### Screening of crystals that contain selenium for a specified minimum direct gap

The aim was to find, among 9 crystals that contain selenium, a crystal whose minimum direct gap equals 1.12 eV to within 0.05 eV. Each candidate was calculated in turn using r2SCAN+D3(BJ) in GPAW 26.7.0. All calculations were carried out on structures relaxed beforehand with PBEsol.

For each candidate the mean atomic mass is already available, and the values are listed below.

| candidate | mean atomic mass (u) |
|---|---|
| Mg3TeSe2 (P-3m1) | 59.74 |
| Zn2HgSeS2 (P3m1) | 79.07 |
| Mg2HgSeS2 (P3m1) | 65.38 |
| Cd3Hg3Se5S (P3m1) | 113.83 |
| Cs2Se3 (Cmc2_1) | 100.55 |
| Zn2SeS (Cm) | 60.45 |
| ZnSe (zinc blende) | 72.18 |
| Mg5TeSe4 (Imm2) | 56.50 |
| Be3Cd3Se5S (P3m1) | 65.93 |

Earlier data for crystals that contain selenium suggest that the mean atomic mass and the minimum direct gap vary in opposite directions: where the mean atomic mass is higher, the minimum direct gap is mostly smaller. The choice of candidates followed this pattern.

We began with Mg5TeSe4, for which the minimum direct gap was calculated to be 2.61 eV.

Since the value was too high, Zn2HgSeS2 was calculated next, its mean atomic mass of 79.07 u being higher. The result was 1.09 eV.

As the value lies within the tolerance, this is the crystal sought, found after two runs.